Locating the pressure at which TiSi2O6 (C222) attains a prescribed lattice parameter b

We ask what pressure brings the lattice parameter b of TiSi2O6 (C222) to 9.17 Å, allowing a deviation of 0.02 Å. The answer is sought through calculations with rigid-ion Morse in LAMMPS. It should be kept in mind that the available settings are restricted to 0, 3, 6 and 12 GPa, and no calculation can be performed between or beyond them.

The search opens with a run at 0 GPa, which gives 9.38 Å.

It is known that pressure usually shortens the lattice parameters. With the current value too high, this fixes the side on which the search must continue, and the run with 6 GPa returned 9.18 Å. This meets the target 9.17 Å within the tolerance, which concludes the search after two runs.